The maximum atomic spin moment of MnFeCoNi (P2/m) is to be brought to 1.99 μB, within 0.01 μB, by adjusting the biaxial strain in the (001) plane. Each setting is calculated with PBE using VASP. Calculations are available only at the following settings: -2.25, -1.5, -0.75 and 0 %.

The search begins at 0 %, which gives 2.09 μB. The search proceeds to -1.5 % and obtains 1.99 μB. This follows from the first run, made at the edge of the range, having returned too high a value, which left only one side to explore. This value is acceptable, being within the tolerance, and the search concludes with two runs in all.